I ask at which share of Mg replaced by Zn the transverse speed of sound of MgO (rock salt) reaches 5.9 km/s, within 0.1 km/s, and answer it with PBE calculations in VASP. I can only run calculations at the following settings: 0, 25, 50, 75 and 100 %.

At 25 % the result is 4.9 km/s. The value is below the target. A single run does not tell me the direction, so I try 0 % next and get 5.9 km/s. The result falls inside the tolerance, and I stop the search at this point.